# Exercise: a search through crystals that contain caesium for a chosen heat capacity at 300 K

We have 12 crystals that contain caesium and want the one with a heat capacity at 300 K of 24.4 J/(K·mol of atoms), allowing 0.2 J/(K·mol of atoms). The heat capacity at 300 K is calculated with PBEsol in VASP for one candidate at a time.

From earlier calculations we already know the volume per atom of every candidate. Here they are:

| candidate | volume per atom (Å³) |
|---|---|
| CsK2La3S6 (C2/m) | 29.6 |
| Cs2PdC2 (P-3m1) | 28.4 |
| CsK3Br4 (Pm-3m) | 38.9 |
| Cs3RbI4 (Pm-3m) | 54.3 |
| CsCl (rock salt) | 41.1 |
| Cs2RbCl3 (P-3m1) | 32.4 |
| CsCl (CsCl type) | 33.7 |
| CsLiSe (P4/nmm) | 28.0 |
| Cs2HF (P4/mmm) | 27.9 |
| CsRb3Cl4 (Pm-3m) | 36.8 |
| CsRb3I4 (Pm-3m) | 50.7 |
| Cs2LiBiCl6 (Fm-3m) | 28.8 |

Among crystals that contain caesium, earlier results show the heat capacity at 300 K mostly rising with the volume per atom: a larger volume per atom usually means a higher heat capacity at 300 K. This guides the search.

For CsK3Br4, our first candidate, the calculation gives 26.2 J/(K·mol of atoms). The value is too high, so we choose CsK2La3S6, which has a smaller volume per atom of 29.6 Å³. The calculation gives 24.2 J/(K·mol of atoms). This is within the tolerance, so this crystal is the one we were looking for.